Here the task is to find, among 11 crystals of space group Pmm2 that contain bromine, a crystal whose band gap is 1.381 eV, with a tolerance of 0.060 eV. Each candidate is calculated separately with PBEsol, running VASP 6.6.1. For each candidate the volume per atom is already available from earlier calculations. I list them here.

| candidate | volume per atom (Å³) |
|---|---|
| Cs2Sn2Br3Cl3 | 35.92 |
| Cs2Pb2Br3Cl3 | 38.06 |
| CsSnIBrCl | 40.14 |
| Cs2Pb2I3Br3 | 44.80 |
| MgNbPBr | 24.06 |
| CdHgPBr | 29.17 |
| CsGeI2Br | 38.46 |
| Cs2Pb2IBr2Cl3 | 39.30 |
| CaMgAsBr | 31.65 |
| MgNiPBr | 21.48 |
| Cs2Pb2H3Br3 | 33.77 |

I rely on a pattern seen earlier for crystals of space group Pmm2 that contain bromine: those with a larger volume per atom mostly show a larger band gap.

I start with CsGeI2Br, whose band gap comes out at 0.537 eV. That is too low, so I turn to a crystal with a larger volume per atom: Cs2Pb2I3Br3, at 44.80 Å³. It gives 1.361 eV. This is close enough to the target of 1.381 eV, so I stop here with this crystal after two runs.